## Locating a given elastic constant C44 among crystals of space group P-4m2

The aim was to find which of 13 crystals of space group P-4m2 had an elastic constant C44 of 62 GPa, within 3 GPa. The elastic constant C44 was calculated with PET-OMAD-S in UPET for one candidate at a time. Values of the mean nearest-neighbour distance for each candidate were available from earlier calculations and are listed in the following table.

```
candidate	mean nearest-neighbour distance (Å)
AlGa3P4	2.358
Al3InAs2N2	2.161
Al2W5Mo	2.543
SiC3	1.685
Ga2AsN	2.132
Si5Ge6Sn	2.423
Ga2SbP	2.456
ZnCd2HgSe4	2.570
Zr2Al3In3	2.980
Si7Ge	2.359
Na2LiInP2	2.708
Zr2Al3Tl3	3.011
SiGe2Sn	2.479
```

Among crystals of space group P-4m2, a larger mean nearest-neighbour distance had been found mostly to go with a lower elastic constant C44 in earlier results. The search made use of this trend.

For Zr2Al3In3, the first candidate, the calculated elastic constant C44 was 48 GPa. Being too low, the result led to the choice of Na2LiInP2, a crystal with a smaller mean nearest-neighbour distance of 2.708 Å, which yielded 21 GPa. The result for Na2LiInP2 moved away from the target, contrary to the rule of thumb, which showed that the mean nearest-neighbour distance was not the only factor. As the value fell short of the target, the next candidate was Ga2SbP, whose mean nearest-neighbour distance was smaller at 2.456 Å. The result was 44 GPa. A linear estimate based on the last two results gave a mean nearest-neighbour distance of about 2.259 Å. The candidate Al3InAs2N2, with 2.161 Å, was closest and resulted in 41 GPa. The outcome for Al3InAs2N2 did not follow the rule of thumb, showing that the mean nearest-neighbour distance was only a partial guide, and the search continued. As the value fell short of the target, the next candidate was Ga2AsN, whose mean nearest-neighbour distance was smaller at 2.132 Å. The result was 65 GPa. The crystal was therefore the one sought, and the search concluded.